**Screening crystals that contain scandium by density of states near the Fermi level**

This search uses PBE in VASP to calculate the density of states near the Fermi level of 11 crystals that contain scandium, one at a time, until one comes to 0.23 states/eV per atom within 0.02 states/eV per atom. The table below shows each candidate's mean nearest-neighbour distance, as found in earlier calculations.

```json
[
  {"candidate": "ScZn5 (P6/mmm)", "mean nearest-neighbour distance (Å)": 2.64},
  {"candidate": "Sc3InB (Pm-3m)", "mean nearest-neighbour distance (Å)": 2.54},
  {"candidate": "ScCrB4 (Pmmm)", "mean nearest-neighbour distance (Å)": 1.94},
  {"candidate": "Sc5PN4 (C2/m)", "mean nearest-neighbour distance (Å)": 2.24},
  {"candidate": "ScVSi2 (Pmc2_1)", "mean nearest-neighbour distance (Å)": 2.49},
  {"candidate": "Li2ScTaRh4 (R-3m)", "mean nearest-neighbour distance (Å)": 2.62},
  {"candidate": "ScGaGe (P6_3/mmc)", "mean nearest-neighbour distance (Å)": 2.75},
  {"candidate": "ScTaC2 (P6_3/mmc)", "mean nearest-neighbour distance (Å)": 2.26},
  {"candidate": "ScBi (rock salt)", "mean nearest-neighbour distance (Å)": 3.02},
  {"candidate": "Y2Sc2BN5 (I4/mmm)", "mean nearest-neighbour distance (Å)": 1.94},
  {"candidate": "ScVB4 (Pmmm)", "mean nearest-neighbour distance (Å)": 1.95}
]
```

The choice is guided by a trend seen earlier for crystals that contain scandium: those with a larger mean nearest-neighbour distance tend to have a higher density of states near the Fermi level. Candidate one is Sc3InB, and it gives 0.96 states/eV per atom. Too high, so the next pick has a smaller mean nearest-neighbour distance. That is ScCrB4, at 1.94 Å, and it comes out at 0.23 states/eV per atom. This is the crystal we were looking for, found after two runs.